A search over biaxial strain in the (0001) plane for a chosen band gap of TiAsCl (P3m1)

Calculations with PBE+SOC in GPAW 26.7.0 were used to determine at which biaxial strain in the (0001) plane the band gap of TiAsCl (P3m1) came to 0.40 eV, within 0.01 eV. The structures used here had previously been relaxed with PBE+D3(BJ). Only the settings -1, -0.5, 0, +0.5 and +1 % were available for the runs.

A first run was made at 0 % and gave 0.47 eV. The value was too high. Since one run alone did not show which way to go, a second run followed at +0.5 %, giving 0.53 eV. A linear estimate from the last two runs put the target at about −0.58 %, so the next run was made at the nearest available setting, −0.5 %. It gave 0.40 eV. Since this fell within the tolerance, the search stopped after three runs.